The question is at which biaxial strain in the (100) plane the volume per atom of HfPtS4 (P2/m) reaches 18.320 Å³, within 0.020 Å³. Calculations with SevenNet-0+D3(BJ) in SevenNet 0.13.0 answer it. Calculations are available only at -3.6, -2.4, -1.2 and 0 %, so the answer must be chosen from these settings.

The search begins at 0 % with a value of 18.820 Å³. It is known that stretching a crystal usually gives it more volume. The present value is too high, so the search moves to -1.2 % and obtains 18.619 Å³. Moving on in the same direction to -2.4 % gives 18.444 Å³, since the previous step had not gone far enough. From a linear estimate based on the last two runs, the target should lie near -3.3 %. The run at -3.6 %, the nearest available setting, gives 18.331 Å³. This agrees with the target of 18.320 Å³ within the tolerance, so the search ends after four runs.